There are 12 crystals of three elements to choose from. We want one whose bulk modulus is 140 GPa, to within 6 GPa. The bulk modulus is calculated for each candidate in turn, with the unnamed plane-wave code at the PBEsol level.

The table below shows the shortest interatomic distance for each candidate. These values come from earlier calculations.

| candidate | shortest distance (Å) |
|---|---|
| CsSrF3 (cubic perovskite) | 2.369 |
| ZrSnTe (P4/nmm) | 2.860 |
| KNiF3 (cubic perovskite) | 2.001 |
| SrZrO3 (cubic perovskite) | 2.065 |
| RbMnF3 (cubic perovskite) | 2.111 |
| CsSnI3 (cubic perovskite) | 3.065 |
| YOF (P4/nmm) | 2.224 |
| LaOF (P4/nmm) | 2.375 |
| ScOF (P4/nmm) | 2.077 |
| ZrSiS (P4/nmm) | 2.487 |
| Nb2GaC (P6_3/mmc) | 2.168 |
| Cr2AlB2 (Cmmm) | 1.750 |

The choice is guided by earlier results for crystals of three elements. They show that a larger shortest interatomic distance mostly comes with a lower bulk modulus.

1. We start with SrZrO3. The result is 165 GPa.
2. Too high. We move to a larger shortest interatomic distance and try YOF (2.224 Å). The result is 135 GPa.

This crystal meets the target of 140 GPa within the tolerance. We stop here, after two runs.